This report covers a search for the pressure that gives TaVO5 (I4mm) a lattice parameter a of 5.127 Å within 0.004 Å, based on PBE calculations in VASP. Calculations are restricted to the settings 0, 4, 8 and 12 GPa.

At 0 GPa, the first calculation yields 5.137 Å.

The result so far is too high, and pressure usually shortens the lattice parameters. On that basis the search continues with 8 GPa, which returns 5.102 Å.

By a linear estimate the target lies at about 2.3 GPa. The nearest setting, 4 GPa, is run next and gives 5.116 Å.

No available setting meets the target. Settings 0 GPa and 4 GPa are adjacent and bracket 5.127 Å, yet both miss it by more than the tolerance. Closest result: 0 GPa, with 5.137 Å. A straight line between the two results crosses the target near 1.9 GPa.